The mean nearest-neighbour distance of ZrO2 (P4_2/nmc) depends on the strain along [001] under uniaxial stress. The aim is a value of 2.064 Å, within 0.001 Å. The runs use PBEsol in Quantum ESPRESSO. Calculations are available only at -2.4, -1.2, 0, +1.2 and +2.4 %.

A first calculation at 0 % yields 2.074 Å. The result is too high. A single run cannot show the direction. The next run is at +1.2 %, and it gives 2.069 Å.

The straight line through the last two points gives +2.4 %. The nearest possible setting is +2.4 %. There the value is 2.064 Å. The target of 2.064 Å is reached within the tolerance. The search ends after three runs.

The following table repeats the runs from the text. Their order matches the order in which they were made.

```
strain (%)  mean nearest-neighbour distance (Å)
0                                         2.074
1.2                                       2.069
2.4                                       2.064
```